Target Drude plasma energy of Re (hcp): scan over biaxial strain in the (0001) plane

This search looked for the biaxial strain in the (0001) plane at which Re (hcp) had a Drude plasma energy of 7.89 eV, within 0.06 eV. All runs used PBEsol in Quantum ESPRESSO. Only the settings -2.4, -1.2, 0, +1.2 and +2.4 % were accessible to the calculations.

Starting at +1.2 %, the calculation returned 7.48 eV.

Because the value was too low and one run could not tell the direction, the next run was placed at 0 %. It gave 7.71 eV.

Drawing a straight line through the last two results gave about −0.9 % for the target. The run at −1.2 %, the nearest possible setting, gave 8.00 eV.

No setting met the requirement. The neighbouring settings −1.2 % and 0 % gave results on either side of 7.89 eV, and both were outside the tolerance. −1.2 % came closest, at 8.00 eV, and linear interpolation placed the target at roughly −0.7 %.